**Picking out one of the crystals of space group Cm by its minimum direct gap**

This search asks which of 10 crystals of space group Cm reaches a minimum direct gap of 3.0 eV, within 0.1 eV. We use PBE+D3 in CP2K 2026.2 and calculate one candidate at a time. The structures themselves come from an earlier relaxation with PBEsol, not from the method used for the properties.

The mean atomic mass is already known for every candidate and is listed in the table below.

```
candidate    mean atomic mass (u)
GaAlN2                       31.2
K3Na3Cu6As4                  54.2
GaIn3As2P2                   78.2
AlGaSe3                      66.7
AlGaB2N4                     21.8
AlGaS3                       38.6
MgZnO2                       30.4
MgZn3O4                      35.6
Zn3CdO4                      46.6
AlGaO3                       28.9
```

For crystals of space group Cm, earlier results show that the mean atomic mass and the minimum direct gap mostly move in opposite directions, so that a higher mean atomic mass goes with a smaller minimum direct gap. We used this trend to pick the next candidate. The calculation for Zn3CdO4, the first candidate, gives 0.4 eV. That lies below the target, so we move to AlGaB2N4, which has a lower mean atomic mass of 21.8 u. The calculation gives 4.0 eV. If the result changes linearly with the mean atomic mass through the last two points, the target lies at about 28.7 u. We therefore take AlGaO3, whose mean atomic mass of 28.9 u is the closest left, and get 3.3 eV. A linear estimate from the last two results points to a mean atomic mass of roughly 31.9 u. Among the crystals not yet calculated, GaAlN2 is nearest at 31.2 u, and we obtain 3.0 eV. This crystal is therefore the one we set out to find, with 3.0 eV as the target, and no further candidates needed checking.